The question here is at which biaxial strain in the (0001) plane the mean nearest-neighbour distance of WMoN2 (P-6m2) reaches 2.160 Å, within 0.001 Å. We answer it with PBEsol calculations in VASP. Only a fixed set of settings is available for runs, namely -1, 0, +1 and +2 %.

At +1 %, the first calculation gives 2.162 Å. Running -1 % next gives 2.151 Å. The choice of side comes from the fact that stretching a crystal usually moves its atoms apart, and the value before it was too high. The target lies between the results at -1 % and +1 %, so we try 0 %, which lies between them. It gives 2.156 Å. The search ends without a match. The target of 2.160 Å lies between the results for 0 % and +1 %, which are neighbouring settings, but neither result is within the tolerance. The closest is +1 % with 2.162 Å. A straight line between the two results would reach the target at about +0.7 %.